We wish to determine the thickness of a film with (111) faces that brings the minimum direct gap of SrF2 (fluorite) to 6.508 eV, to within 0.007 eV. The calculations are made in VASP 6.6.1 with PBE+D4. These calculations start from crystal structures that had been relaxed with PBEsol. It should be kept in mind that runs are possible at 6.7, 10, 13.3 and 16.6 Å and at no other settings.

We begin at 6.7 Å and obtain 6.434 eV. With the first run at an end of the range and its result too low, the remaining candidates lie on one side. 10 Å is run next and gives 6.508 eV. This lies within the tolerance, and we stop the search at this point.